**Target minimum direct gap of CdS (P6_3mc): search over biaxial strain in the (10-10) plane**

Runs with PBEsol in VASP 6.6.1 determine at which biaxial strain in the (10-10) plane the minimum direct gap of CdS (P6_3mc) comes to 0.993 eV, within 0.005 eV. Calculations can be run at 0, +0.5, +1 and +1.5 % only.

First run at 0 %: 1.026 eV. Because the first run, at the end of the range, already came out too high, the search moves to the remaining side and continues with +1 %: 0.956 eV. The last two runs, joined by a straight line, put the target at about +0.47 %. The run at +0.5 %, nearest available, gives 0.991 eV. This meets the target within the tolerance. The search ends after three runs.